# Finding the biaxial strain in the (100) plane that gives Li2SiO3 (Cmc2_1) a desired effective hole mass

Here the question is at which biaxial strain in the (100) plane the effective hole mass of Li2SiO3 (Cmc2_1) comes to 2.17 mₑ (within 0.01 mₑ). Calculations with LDA in the unnamed plane-wave code provide the answer. Runs are available at -2.4, -1.6, -0.8 and 0 % and at no other settings.

A first run at -1.6 % returns 2.19 mₑ. Since the result is too high and one run alone does not show the direction, a second run followed at 0 %. It yields 2.34 mₑ. This was a step in the wrong direction. Going to the other side instead, at -2.4 %, gives 2.17 mₑ. That result lies within the tolerance, and no further runs were needed. The search took three runs in total.